The question is which of 12 films with (10-10) faces has a surface energy of 1.912 J/m², within 0.090 J/m². To answer it, the surface energy is calculated with PBE in Quantum ESPRESSO, one candidate after the other. Below, the mean nearest-neighbour distance of each candidate is given as found in earlier calculations.

| candidate | crystal structure | film | mean nearest-neighbour distance (Å) |
|---|---|---|---|
| AlAg(10-10) | P-3m1 | 5.1 Å | 2.68 |
| Ca2PbF6(10-10) | P-3m1 | 10.4 Å | 2.30 |
| In3Pd2(10-10) | P-3m1 | 4.0 Å | 2.72 |
| Pb4SeS3(10-10) | R-3m | 4.9 Å | 2.78 |
| MgTe(10-10) | wurtzite | 16.0 Å | 2.78 |
| Zr2CN(10-10) | P-3m1 | 5.6 Å | 2.22 |
| TaW2(10-10) | P-3m1 | 11.8 Å | 2.67 |
| Nb2CO(10-10) | R-3m | 4.6 Å | 2.06 |
| HfN(10-10) | NiAs type | 5.5 Å | 2.18 |
| NbMnP2(10-10) | P-3m1 | 5.7 Å | 2.39 |
| Hf2CO(10-10) | R-3m | 5.6 Å | 2.12 |
| ZrTiN2(10-10) | R-3m | 3.6 Å | 2.05 |

The choice here is guided by earlier results for films with (10-10) faces: a larger mean nearest-neighbour distance mostly comes with a lower surface energy.

The search begins with AlAg(10-10). Its surface energy is 0.648 J/m².

Since the value is too low, we turn to NbMnP2(10-10), with a smaller mean nearest-neighbour distance of 2.39 Å. The result is 1.384 J/m².

Next comes HfN(10-10), whose mean nearest-neighbour distance of 2.18 Å is closest to the linear estimate of 2.18 Å. Its result is 1.931 J/m².

This is the crystal that was sought, and no further candidates need to be checked.